# Identifying a crystal with a given minimum direct gap among crystals of space group R3

Which of 15 crystals of space group R3 has a minimum direct gap of 1.30 eV (tolerance 0.10 eV)? Candidates are evaluated sequentially with TPSS in VASP. All structures had been relaxed with PBEsol prior to these calculations.

Prior values of mean atomic mass for every candidate are given in the table below.

| candidate | mean atomic mass (u) |
|---|---|
| LiNb2HO6 | 28.98 |
| Si3Ge3N8 | 29.59 |
| Li2NbBiO6 | 41.18 |
| AlGa2InS6 | 47.36 |
| Li2TaNbO6 | 38.37 |
| Li2TaSbO6 | 41.26 |
| SrTiFe2O6 | 34.32 |
| BaTiFe2O6 | 39.29 |
| Mg2Zn3CdO6 | 37.76 |
| Fe2SnPbO6 | 53.36 |
| ScAlO3 | 23.99 |
| Si3Pb3N8 | 58.42 |
| TaNbAg2O6 | 58.56 |
| Al3InO6 | 29.18 |
| Li2TaVO6 | 34.18 |

For crystals of space group R3, a smaller minimum direct gap is mostly found together with a higher mean atomic mass, according to earlier results. Candidates are chosen accordingly. The search starts with BaTiFe2O6: 0.92 eV. The result is too low. Next is a crystal with a lower mean atomic mass: Mg2Zn3CdO6, with 37.76 u. It gives 1.32 eV. With this result, the crystal matching the target of 1.30 eV is found.